The task is to find, among 10 crystals of two elements, a crystal whose minimum direct gap is 9.1 eV within 0.3 eV. Each candidate is computed in turn with HSEsol in VASP. The crystal structures used here had previously been relaxed with PBE. Already available for each candidate is its mean atomic mass, as listed here.

| candidate | structure | mean atomic mass (u) |
|---|---|---|
| Cu2O | Pn-3m | 47.70 |
| CdSe | wurtzite | 95.69 |
| SiGe | P-3m1 | 50.36 |
| CdS | zinc blende | 72.23 |
| Al2O3 | R-3c | 20.39 |
| CaF2 | fluorite | 26.02 |
| SiGe3 | P-4m2 | 61.49 |
| CdTe | wurtzite | 120.00 |
| GeO2 | P4_2/mnm | 34.88 |
| MgF2 | fluorite | 20.77 |

Since earlier results for crystals of two elements show that a higher mean atomic mass mostly comes with a smaller minimum direct gap, the mean atomic mass serves as a guide. We begin with CdSe and obtain 1.4 eV. As the value falls short of the target, the next candidate should have a lower mean atomic mass. This is MgF2, at 20.77 u, which gives 8.9 eV. This is the crystal we were looking for, so the search ends.